Tuning the strain normal to the plane of LiNbO2 (P6_3/mmc) by biaxial strain in the (0001) plane

Runs with LDA in Quantum ESPRESSO 7.5 search for the biaxial strain in the (0001) plane that brings the strain normal to the plane of LiNbO2 (P6_3/mmc) to 0.562 %, within 0.060 %. The available settings are -1.5, -0.75, +0.75 and +1.5 %, and nothing in between can be run.

At +1.5 %, the first result is -0.549 %. Because a crystal that is stretched in a plane usually gets thinner across it, a value that is too low calls for a move toward +0.75 %. There the result is -0.294 %. From the last two runs, a linear estimate gives roughly -1.77 %. -1.5 % is the nearest setting on offer, and it yields 0.556 %. Close enough to 0.562 %. The search stops after three runs.